This page records a search for the pressure that brings the band gap of Sr3HfTi2O9 (P4/mmm) to 4.339 eV (tolerance 0.010 eV), using r2SCAN0 as implemented in the unnamed code. The geometries were taken from an earlier relaxation performed with PBE. Calculations are available only at 0, 4, 8, 12 and 16 GPa.

Starting at 0 GPa, the calculation returns 4.257 eV. The value from the first run, taken at an end of the range, was too low. Since the search cannot go further in that direction, it proceeds to 8 GPa, where the value is 4.418 eV. From a linear estimate based on the last two runs, about 4.1 GPa is expected to give the target. The calculation is therefore run at 4 GPa and returns 4.342 eV. This value meets the target within the tolerance, and the search is therefore complete.